The question was at which biaxial strain in the (100) plane the density of FeNi3B2 (Fmm2) reaches 7.971 g/cm³, within 0.009 g/cm³. We answered it with PBE calculations in VASP. Only the settings -0.75, 0, +0.75 and +1.5 % were available for the runs.

Starting at 0 %, we obtained 7.915 g/cm³.
Because stretching a crystal usually lowers its density and the last result was too low, the next setting followed directly: −0.75 %. Its run gave 7.977 g/cm³.
That result met the target of 7.971 g/cm³, and no further runs were made.